**Finding the share of Ga replaced by Al at which GaSb (zinc blende) reaches a target Poisson's ratio**

Target: a Poisson's ratio of 0.2388 for GaSb (zinc blende), within 0.0010. Setting to vary: share of Ga replaced by Al. Each value is calculated with PET-OMat-S in UPET. The available settings are 0, 25, 50, 75 and 100 %. No other values can be run.

First run: 0 %. Result: 0.2283.

As the first run was made at an end of the range and fell short, there is just one direction left to explore. Trying 50 % gives 0.2429.

From the last two runs, a linear estimate gives about 36 %. The closest setting we can use is 25 %. This gives 0.2356.

No setting meets the target. 25 % and 50 % are neighbours, and 0.2388 lies between their results. Neither result is within the tolerance. The closest is 25 %, with 0.2356. A straight line between the two results reaches 0.2388 at about 36 %.

All runs so far are collected in the table below, in order.

<table>
<tr><th>share replaced (%)</th><th>Poisson's ratio</th></tr>
<tr><td>0</td><td>0.2283</td></tr>
<tr><td>50</td><td>0.2429</td></tr>
<tr><td>25</td><td>0.2356</td></tr>
</table>